At which share of O replaced by N does the maximum gap near the Fermi level of SiGe3O8 (P2/m) come to 1.8 eV, within 0.1 eV? We run PBE calculations in Quantum ESPRESSO to find out. We restrict the search to 0, 3.12, 6.25 and 12.5 %, since the setup allows runs at these settings only.

We start at 3.12 % and get 1.0 eV. Too low so far. To learn which way to go, we add a run at 12.5 %, which gives 0.7 eV. The direction is wrong, so the next run is at 0 %, on the opposite side. It yields 1.9 eV. This falls within the tolerance, which completes the search in three runs.

For reference, the table below gives each run described so far, in the order of execution.

\begin{tabular}{lr}
\hline
share replaced (\%) & max. gap near the Fermi level (eV) \\
\hline
3.12 & 1.0 \\
12.5 & 0.7 \\
0 & 1.9 \\
\hline
\end{tabular}